## Ti3CoPd2Ge3 (Amm2): density controlled by strain along [001] under uniaxial stress

We look for the strain along [001] under uniaxial stress that brings the density of Ti3CoPd2Ge3 (Amm2) to 7.657 g/cm³, within 0.004 g/cm³, using PBE calculations in the unnamed plane-wave code. The accessible settings are limited to -2, -1, 0, +1 and +2 %.

First run: +1 %, giving 7.680 g/cm³. The result so far is too high. As stretching a crystal usually lowers its density, the search moves to +2 %, which yields 7.659 g/cm³. At +2 % the value is 7.659 g/cm³, which meets the target of 7.657 g/cm³. The search took two runs.